Selecting among crystals that contain lithium by reflectance at 589 nm

Target: a reflectance at 589 nm of 17 %, within 1 %. Candidates: 10 crystals that contain lithium. Method: PBEsol in VASP, one crystal per run.

The minimum direct gaps of the candidates, known from earlier calculations, are as follows:

```
candidate,structure,minimum direct gap (eV)
LiO,P4_2/mnm,3.482
LiNbO3,P4mm,2.604
Li2AlGaSe4,I-4,2.499
Li3NbO4,I-43m,3.954
LiVO3,R-3,2.595
Li2TaBiO6,R3,1.790
Li3TaO4,I-43m,4.372
Li3BiO4,I-43m,1.199
LiAlO2,R3m,2.000
Li8GeSnO8,Amm2,3.207
```

Among crystals that contain lithium, a larger minimum direct gap has mostly gone with a lower reflectance at 589 nm in earlier results, and this guides which candidate to try next.

The first candidate is Li2AlGaSe4, and its reflectance at 589 nm comes out at 21 %.

That is above the target, so the next candidate should have a larger minimum direct gap: LiO, whose minimum direct gap is 3.482 eV. It gives 7 %.

The last two results, joined by a straight line, indicate a minimum direct gap of about 2.780 eV. The next candidate is therefore LiNbO3, whose minimum direct gap of 2.604 eV is closest, and the calculation gives 17 %.

That result is within the tolerance, so this crystal is the one sought.